Setting the mean nearest-neighbour distance of WN (P6_3/mmc) by adjustment of the biaxial strain in the (0001) plane

We seek the biaxial strain in the (0001) plane at which WN (P6_3/mmc) attains a mean nearest-neighbour distance of 2.1652 Å, within 0.0010 Å, using PBE calculations in VASP. Calculations are, however, available only at -4.5, -3, -1.5 and 0 %, so the answer must be drawn from these settings alone.

The calculation at 0 % returns 2.1757 Å.

It is known that stretching a crystal usually moves its atoms apart. As the result obtained so far is too high, the search moves accordingly to −3 %, where the value is 2.1572 Å.

Taking the last two results to lie on a straight line gives an estimate of about −1.7 %, and the run is made at the nearest available setting, −1.5 %. It gives 2.1659 Å.

With 2.1659 Å at −1.5 %, the target of 2.1652 Å is met, after three runs.